**Target volume per atom in crystals of space group Cm that contain sulfur**

Target: a volume per atom of 19.748 Å³, within 0.400 Å³. Candidates: 16 crystals of space group Cm that contain sulfur. Method: PET-MAD-S 1.6 in UPET, one candidate at a time. For all candidates, the mean atomic mass is known in advance:

```
candidate      mean atomic mass (u)
MgCdTeS                          74
Mg3Zn2CdSe3S3                    54
Ge3TeSeS                         76
Cu5TeS4                          57
Zn2SeS                           60
ZnAu2SnSe3S                     106
Zn4Se3S                          66
Ge4TeSe2S5                       61
Zn4Te2SeS                        78
Rb2Na2Se3S3                      55
Zn4CdSeS4                        58
Hf3SnTeSe2S5                     92
Li4GeCS6                         25
MgCd3Se2S2                       73
Mg4Te3S                          64
Cd4Te2SeS                       102
```

The search relies on a rule for crystals of space group Cm that contain sulfur. From earlier results, those with a higher mean atomic mass mostly show a larger volume per atom.

First candidate: Rb2Na2Se3S3. Result: 28.481 Å³. Too high. We pick a candidate with a lower mean atomic mass, Li4GeCS6 (25 u). The result is 19.955 Å³. This is the one that was looked for. The search stops after two runs.